Using PET-OMAD-S in UPET, I searched for the biaxial strain in the (0001) plane at which Cd2HgSeS2 (P3m1) has a maximum zone-centre phonon frequency without LO shift of 284.2 cm⁻¹, with a tolerance of 0.5 cm⁻¹. For this part of the report, the only settings that could be modelled were -0.8, 0, +0.8 and +1.6 %.

A first run was made at 0 %, and the result is 279.9 cm⁻¹. Since this is too low and a single run gives no direction, a second run followed at +1.6 %, giving 274.2 cm⁻¹. The last two runs, joined by a straight line, point to about -1.21 %. At -0.8 %, the closest setting to that, the value is 284.1 cm⁻¹. This is within the tolerance, so the search ended here.